Using CP2K 2026.2 with LDA, the effective hole mass is calculated for candidates from 8 crystals of space group Pmm2, one at a time, until one reaches 0.125 mₑ within 0.020 mₑ. Earlier calculations give the following values of band gap for the candidates.

```
candidate   band gap (eV)
MgCdTeSe            1.049
MgHgTeSe            0.365
AlGa3SbAs3          0.425
Al2GaBAs4           0.697
Al2GaBN4            2.678
Ga2B2AsN3           1.086
Al2GaBP4            0.671
Al5GaAs5P           1.298
```

Among crystals of space group Pmm2, a larger band gap has mostly gone with a larger effective hole mass in earlier results. This trend is used to choose which candidate to try. The search starts with Ga2B2AsN3, which gives 1.068 mₑ. With the value above the target, a candidate with a smaller band gap is needed, and MgHgTeSe (0.365 eV) gives 0.126 mₑ. This is the crystal that was sought, and the search ends here.